At which biaxial strain in the (100) plane does the in-plane stress of CuSbS2 (Pnma) come to −1.512 GPa, within 0.300 GPa? This is determined below with PBEsol in VASP. The settings considered here are restricted to -2.4, -1.2, +1.2 and +2.4 %.

The first run, at +1.2 %, yields 1.536 GPa.

It is known that more stretching needs more tensile stress. With the current value too high, the calculation was therefore repeated at −1.2 %, which yielded −1.711 GPa.

The target is thus reached within the tolerance, and the search was completed after two runs.

An exact value of −1.512 GPa would correspond, by interpolation between the runs, to roughly −1.05 %.